This part of the data set records a search for the pressure that brings the minimum optical phonon frequency of Se2C (rutile) to 40.47 cm⁻¹, to within 2.00 cm⁻¹, using calculations with HSE06+D3 in VASP. Because runs are possible only at 0, 1, 2, 3 and 4 GPa, any setting outside this list lies beyond what the data set can address.

The search begins at 0 GPa, where the result is 19.31 cm⁻¹. The search began at one end of the settings, where the result turned out too low. Only one direction was left open after that, and the following run, at 2 GPa, gave 39.44 cm⁻¹. The result falls within the tolerance around the target 40.47 cm⁻¹, which ended the search after two runs.